# Adjusting the thickness of a film with (110) faces to give AlN (zinc blende) a chosen electron affinity

For AlN (zinc blende), the task is to find the thickness of a film with (110) faces at which the electron affinity comes to 2.491 eV, give or take 0.020 eV. The runs were done with r2SCAN in the unnamed code. The structures were not relaxed with the same method. That step had been done with LDA beforehand. Keep in mind that we can only run the calculations at 4.6, 9.2, 13.8 and 18.5 Å, so the answer has to be one of those settings.

Starting at 9.2 Å, the value is 2.613 eV.

That is too high, and one run alone does not tell which way to go, so the second run is at 4.6 Å. It gives 3.170 eV.

That step went the wrong way, so the next run is at 13.8 Å, on the other side. It gives 2.488 eV.

That is within the tolerance, so the search stops here.